**Memo: which of the sheets that contain gallium meets the wanted interlayer binding energy**

Out of 10 sheets that contain gallium, I want one whose interlayer binding energy comes to 0.2840 J/m² within 0.0020 J/m². The calculations use PBE+D3(BJ) in GPAW, and I do them for one candidate at a time.

Earlier calculations give the layer spacing for each candidate, as follows.

<table>
<tr><th>candidate</th><th>form</th><th>layer spacing (Å)</th></tr>
<tr><td>GaInSeS</td><td>turned 180°, Se over a hollow</td><td>8.01</td></tr>
<tr><td>GaInSe2</td><td>turned 180°, Se over a hollow</td><td>8.12</td></tr>
<tr><td>GaTlTeSe</td><td>turned 180°, Te over a hollow</td><td>8.18</td></tr>
<tr><td>GaTe</td><td>turned 180°, Te over a hollow</td><td>8.23</td></tr>
<tr><td>GaSbSe2S</td><td>parallel, Se over Se</td><td>9.07</td></tr>
<tr><td>GaS</td><td>turned 180°, S over Ga</td><td>7.76</td></tr>
<tr><td>Ga2SeS</td><td>turned 180°, S over Ga</td><td>7.89</td></tr>
<tr><td>GaSe</td><td>parallel, Se over a hollow</td><td>7.96</td></tr>
<tr><td>Ga2TeSe</td><td>turned 180°, Se over a hollow</td><td>8.04</td></tr>
<tr><td>GaInS2</td><td>parallel, S over a hollow</td><td>7.90</td></tr>
</table>

Earlier results for sheets that contain gallium show that those with a larger layer spacing mostly have a higher interlayer binding energy. I used this to guide the choice.

1. The first candidate is GaTlTeSe, with an interlayer binding energy of 0.3349 J/m².
2. Since the result is above the target, I picked a crystal with a smaller layer spacing: GaS, at 7.76 Å. It gives 0.2776 J/m².
3. The straight line through the last two results meets the target near a layer spacing of 7.81 Å, so I ran Ga2SeS, whose layer spacing of 7.89 Å is the closest left. It gives 0.2839 J/m².

This is the crystal I was looking for, so the search ends here.